This search goes through 15 crystals that contain indium to find a maximum zone-centre phonon frequency without LO shift of 143.64 cm⁻¹, within 20.00 cm⁻¹. One candidate is calculated at a time, using SevenNet-0 in SevenNet 0.13.0. The bulk modulus of each candidate is known from earlier calculations:

| candidate | bulk modulus (GPa) |
|---|---|
| Ca3In2Bi4 (Pnnm) | 31 |
| Ba2NbInO6 (P4/mmm) | 128 |
| Al3InO6 (Cm) | 154 |
| ScGa2InO6 (P-3m1) | 168 |
| YScAlInO6 (R3) | 129 |
| InPt3 (Cu3Au type) | 194 |
| LiInO (C2/m) | 52 |
| In3Sb2P (Imm2) | 39 |
| GaIn3Sb2As2 (P3m1) | 38 |
| In8Sb3As2P3 (Pm) | 41 |
| In6P5N (C222) | 58 |
| InFeO3 (cubic perovskite) | 124 |
| KInIr (half-Heusler) | 42 |
| AlGa3In2N6 (P3m1) | 162 |
| Zn2Al3InO8 (Cm) | 168 |

Among crystals that contain indium, a higher bulk modulus mostly goes with a higher maximum zone-centre phonon frequency without LO shift, according to earlier results. The search uses this as a guide.

1. For a start, In6P5N is taken. Its maximum zone-centre phonon frequency without LO shift is 374.19 cm⁻¹.
2. That is too high, so the next candidate has a lower bulk modulus: Ca3In2Bi4, with 31 GPa. It gives 130.32 cm⁻¹.

That settles it: this is the crystal that was looked for.